Calculations with HSEsol in VASP are used to identify which of 10 crystals of four elements reaches a band gap of 3.47 eV, within 0.10 eV, by taking the candidates one at a time. Before these calculations, the crystal structures had been relaxed with a different method, namely PBE. The mean atomic mass is already known for every candidate, and the table below lists it.

```
candidate           mean atomic mass (u)
ZnIn6SnN8 (P3m1)                    61.6
NbTl6AsSe8 (P-43m)                 126.6
ScAlInN3 (P2_1)                     38.1
YSc2GaN4 (I-4m2)                    38.1
LuScB2O6 (R-3)                      33.8
RbKSeBr6 (I-4m2)                    75.9
AlIn5Sb4As2 (P3m1)                 103.2
Ge3TeSeS (Cm)                       76.1
TiSi2SnO8 (Immm)                    29.2
Ca6SiCO2 (Fm-3m)                    31.3
```

Among crystals of four elements, a higher mean atomic mass has mostly gone together with a smaller band gap in earlier results, and the search uses this to decide which candidate to try.

1. The search begins with AlIn5Sb4As2, which yields 0.00 eV.
2. The result falls short of the target. We therefore choose ScAlInN3, with its lower mean atomic mass of 38.1 u, and the calculation gives 3.46 eV.

This is within the tolerance around the target of 3.47 eV, so the crystal sought has been found.